The aim is a crystal with an effective electron mass of 0.35 mₑ, within 0.02 mₑ, chosen from 10 crystals of three elements. Candidates are calculated one by one with PBEsol in Quantum ESPRESSO. These values rest on structures that had already been relaxed, using PBE rather than the present method. Earlier calculations give me the minimum direct gap for each candidate, as follows.

| candidate | structure | minimum direct gap (eV) |
|---|---|---|
| RuOsAs4 | P2/m | 0.7 |
| Al5As3P2 | R3m | 1.9 |
| SiGe3O8 | C2 | 3.6 |
| Tl3Br2Cl | P-6m2 | 2.0 |
| MgGeN2 | Pna2_1 | 2.6 |
| Al3InO6 | R3 | 3.5 |
| SiGeO4 | F-43m | 4.1 |
| ZrHfO4 | P-4m2 | 4.3 |
| BaTiO3 | P4mm | 2.3 |
| NbAlO4 | I4_1/a | 3.0 |

Among crystals of three elements, a larger minimum direct gap has mostly gone with a larger effective electron mass in earlier results, so I let that steer the search. The first candidate is MgGeN2. It gives 0.24 mₑ. The value falls short, so I look for a larger minimum direct gap and pick Al3InO6, at 3.5 eV. Its result is 0.34 mₑ. That is within the tolerance, so this is the crystal I was looking for.